## Target bulk modulus within crystals that contain nickel

Task: among 8 crystals that contain nickel, find one with a bulk modulus of 197.67 GPa to within 3.00 GPa. Candidates are calculated one after another with LDA in Quantum ESPRESSO. The table below gives the formation energy of each candidate, taken from earlier calculations.

```
candidate     structure  formation energy (eV/atom)
NiMo3        Cu3Au type                      0.0885
NiSi2          fluorite                     -0.4527
ScNiAs     half-Heusler                     -1.0778
TiNiSi     half-Heusler                     -0.8439
TaNi2Pb         Heusler                      0.1081
TiNiGe     half-Heusler                     -0.7759
TaInNi2         Heusler                     -0.2219
NiGe2          fluorite                     -0.2311
```

Earlier work on crystals that contain nickel suggests a rule of thumb: where the formation energy is higher, the bulk modulus is mostly higher too. We follow it here. Run 1 is NiGe2, and the bulk modulus comes out as 133.76 GPa. Too low, so we chose TaNi2Pb, with a higher formation energy of 0.1081 eV/atom. It gives 198.81 GPa. TaNi2Pb meets the target with 198.81 GPa, after two runs.